# Finding a target transverse speed of sound in crystals of space group Pmm2

The task is to find, among 14 crystals of space group Pmm2, a crystal with a transverse speed of sound of 3.39 km/s, give or take 0.09 km/s. We compute the candidates one by one with MACE-MPA-0+D3(BJ) in MACE 0.3.16.

We already have the mean nearest-neighbour distance of every candidate from earlier calculations. The table shows them.

```
candidate   mean nearest-neighbour distance (Å)
SrSn2PbO6                                2.1612
BaSn2PbO6                                2.1917
Al2In2Bi3P                               2.6068
KLaHf2O6                                 2.1861
KLaZr2O6                                 2.1929
Al2In2Sb3P                               2.5628
SrHgPBr                                  2.7631
ZrHfSeO3                                 2.1260
BaSrZrTiO6                               2.1186
Al4As3P                                  2.4090
BaHf2PbO6                                2.1955
Al2In2As3P                               2.4640
Li2TaNbO6                                1.9420
Hg8Te6SeS                                2.7248
```

Earlier results show a trend for crystals of space group Pmm2. A larger mean nearest-neighbour distance usually comes with a lower transverse speed of sound. We choose candidates with this in mind.

1. We start with Al2In2Bi3P, which gives 1.50 km/s.
2. Since the result is too low, the next candidate has a smaller mean nearest-neighbour distance: Li2TaNbO6, at 1.9420 Å, giving 3.39 km/s.

This crystal fits, and the search is done after two runs.